### Finding the biaxial strain in the plane normal to [001] that gives AlN (wurtzite) a chosen band gap

Which biaxial strain in the plane normal to [001] gives AlN (wurtzite) a band gap of 3.68 eV? A deviation of up to 0.03 eV is accepted. The band gap is calculated with PBE in the unnamed code. The available settings are 0, +0.6, +1.2, +1.8, +2.4 and +3 %. No others can be computed.

We start at 0 % and get 4.03 eV. The result is too high, and the first run sat at the edge of the range. So only one direction is left. Running +0.6 % gives 3.91 eV. By a linear estimate, the target lies at about +1.75 %. The closest available setting is +1.8 %, and it gives 3.68 eV. Close enough to the target of 3.68 eV. The search ends after three runs.